The aim is to find the pressure at which SiGeO4 (P6_3mc) attains a lattice parameter a of 5.4062 Å (tolerance 0.0100 Å). Calculations with PBEsol in GPAW are used to answer this. The admissible settings are limited to 0, 5, 10 and 20 GPa.

The first run, at 0 GPa, gives 5.4746 Å. At this stage the result is too high. It is known that pressure usually shortens the lattice parameters. The search therefore moves to 10 GPa, where the value is 5.3594 Å. A straight line through the last two runs reaches the target at about 5.9 GPa. The nearest available setting, 5 GPa, gives 5.4127 Å. This lies within the tolerance, and the search ends here.